# Which of the crystals that contain germanium has the wanted band gap

HSE06 calculations in VASP 6.6.1 are run one candidate at a time to find which of 10 crystals that contain germanium has a band gap of 5.73 eV, within 0.10 eV. Before these calculations, all structures were relaxed with PBEsol.

Each candidate's mean atomic mass is known beforehand and shown in the table below.

| candidate | structure | mean atomic mass (u) |
|---|---|---|
| Mg8Si3Ge | Pm-3m | 29.28 |
| ZrTiGe2O6 | R3m | 38.03 |
| Hf2GeN4 | P2_1/m | 69.38 |
| Ge3C5 | P-43m | 34.74 |
| CaGe2 | R-3m | 61.78 |
| CaCu2GeTe4 | Ama2 | 93.77 |
| RuGe | P6_3/mmc | 86.85 |
| Si3Ge4Sn | P-43m | 61.69 |
| Ge3Te2S | Cm | 84.19 |
| MgGeO3 | R-3 | 28.99 |

Earlier results for crystals that contain germanium show that those with a higher mean atomic mass mostly have a smaller band gap, and this guides the choice.

The search begins with CaCu2GeTe4, which gives 0.00 eV. Mg8Si3Ge follows, as its mean atomic mass of 29.28 u is lower and the last result was too low. The result is 0.43 eV. Since the result is too low, MgGeO3 is chosen for its lower mean atomic mass (28.99 u). It gives 5.78 eV. With the target of 5.73 eV met within the tolerance, this crystal is the one that was looked for.